## ZnCdHgTe3 (Imm2): finding the right biaxial strain in the (001) plane for a target strain normal to the plane

Here's the question. At what biaxial strain in the (001) plane does the strain normal to the plane of ZnCdHgTe3 (Imm2) reach −4.200 %, within 0.400 %? We answer it with PBEsol calculations in GPAW. We can't pick any setting we like. We can run at -3, -1.5, +1.5 and +3 %, and only there.

The first run is at −3 %, and it gives 3.782 %. Our value is too high. Because a crystal that is stretched in a plane usually gets thinner across it, the next step is −1.5 %. It gives 1.906 %. Draw a straight line through the last two runs. It hits the target at about +3.4 %. The nearest setting we can use is +3 %. There we get −3.963 %. That does it. The value at +3 % is −3.963 %, within range of −4.200 %.